We look for the biaxial strain in the (001) plane that gives FeNiSi2 (P2_1) a volume per atom of 10.66 Å³, within 0.03 Å³. Each run is a PBE calculation in VASP. Runs were possible at a fixed set of settings only. These were -4.5, -3, -1.5 and 0 %.

The first run is at −4.5 %. It gives 10.59 Å³. The search tries −1.5 % next and gets 10.92 Å³. The reason for this choice is simple. The value was too low, and stretching a crystal usually gives it more volume. Since −4.5 % and −1.5 % fall on either side of the target, −3 % comes next. It yields 10.75 Å³. The best the search can offer is −4.5 %, with 10.59 Å³. It is not within the tolerance. The target of 10.66 Å³ lies between the results for the neighbouring settings −4.5 % and −3 %. On a straight line between those results, it would be reached at about −3.8 %.